The share of Th replaced by Y at which ThN (rock salt) has a lattice parameter a of 4.91 Å (tolerance 0.01 Å) is determined from a series of LDA calculations with VASP. Calculations are available only at 0, 25, 50, 75 and 100 %.

Run 1: 50 %, result 4.99 Å. Above target, direction unknown. A second run at 25 % gives 5.05 Å. A straight line through the last two results puts the target near 83 %. At 75 %, the nearest setting available, the value is 4.91 Å. This meets the target within the tolerance. No further runs were made.

The table below gives every run in chronological order.

\begin{tabular}{lr}
\hline
share replaced (\%) & a (Å) \\
\hline
50 & 4.99 \\
25 & 5.05 \\
75 & 4.91 \\
\hline
\end{tabular}